The task is to find the pressure at which the density of Ge2Sb2Te3S2 (Cm) reaches 5.8 g/cm³, within 0.1 g/cm³. We answer this with PBE calculations in VASP. Calculations are limited to this set: 0, 2, 4 and 6 GPa.

The first run, at 0 GPa, gives 5.1 g/cm³. A value that is too low has to be corrected, and because pressure raises the density, the correction means going to 2 GPa. That run gives 5.5 g/cm³. A linear estimate from the last two runs points to about 3.5 GPa. We take 4 GPa, the closest available setting, and get 5.8 g/cm³. That falls within the tolerance, so the search is finished.

The following table gives each run mentioned so far, in the order in which it was made.

```json
[
  {"pressure (GPa)": 0, "density (g/cm³)": 5.1},
  {"pressure (GPa)": 2, "density (g/cm³)": 5.5},
  {"pressure (GPa)": 4, "density (g/cm³)": 5.8}
]
```